Which of the crystals that contain potassium has the wanted transverse speed of sound

Question: which of 14 crystals that contain potassium has a transverse speed of sound of 3.41 km/s, within 0.10 km/s? Method: MACE-MPA-0 in MACE, one candidate per run.

The mean nearest-neighbour distances of the candidates come from earlier calculations. They are as follows.

| candidate | structure | mean nearest-neighbour distance (Å) |
|---|---|---|
| KBi2 | cubic Laves | 3.59 |
| Rb3KSn2I12 | P1 | 3.10 |
| K2TaBiO6 | Fm-3m | 2.21 |
| KBa3Ru2O9 | P6_3/mmc | 2.17 |
| KMn2As2 | I4/mmm | 2.61 |
| K5Sr2Bi3 | I4/mmm | 3.62 |
| CsKI2 | P-3m1 | 3.70 |
| K2TiO3 | Immm | 2.20 |
| K2BiSbO6 | R3 | 2.17 |
| KLiTa2O6 | Pmm2 | 2.04 |
| K2MgO2 | Immm | 2.29 |
| K2SrSb2O7 | I4/mmm | 2.18 |
| K2BrCl | P4/mmm | 3.39 |
| KLaZr2O6 | P4/mmm | 2.25 |

Earlier data on crystals that contain potassium link the mean nearest-neighbour distance to the transverse speed of sound. A larger mean nearest-neighbour distance there mostly means a lower transverse speed of sound. This directs the search.

The search starts with Rb3KSn2I12. The result is 0.74 km/s. The value falls short. Moving to a smaller mean nearest-neighbour distance, the next candidate is KBa3Ru2O9 (2.17 Å). It gives 2.44 km/s. This is too low. A crystal with a smaller mean nearest-neighbour distance is next: KLiTa2O6, with 2.04 Å. It gives 3.48 km/s. That is close enough to 3.41 km/s. This crystal is the one looked for.